### K2PtBr4 (P4/mmm): setting the mean nearest-neighbour distance by changing the biaxial strain in the (001) plane

This search looks for the biaxial strain in the (001) plane at which the mean nearest-neighbour distance of K2PtBr4 (P4/mmm) comes to 2.7771 Å, within 0.0006 Å. Each run uses PBE in CP2K. Only the values 0, +0.8, +1.6 and +2.4 % can be sampled in the calculations.

The first run, at 0 %, gives 2.7685 Å. The last value was too low. It is known that stretching a crystal usually moves its atoms apart. This points to +1.6 % as the next setting. The run gave 2.7771 Å. This meets the target of 2.7771 Å within the tolerance. The search ends.